Which pressure brings the density of Al2Cu5Pt (R-3m) to 9.284 g/cm³ within 0.020 g/cm³? Runs with PBE in VASP answer this. The search is limited to 0, 2, 4 and 6 GPa. Runs at other settings are not possible.

We start at 0 GPa. The result is 9.037 g/cm³. The current value is too low, and pressure raises the density. We therefore try 4 GPa and get 9.271 g/cm³. This lies within the tolerance of the target. The search took two runs.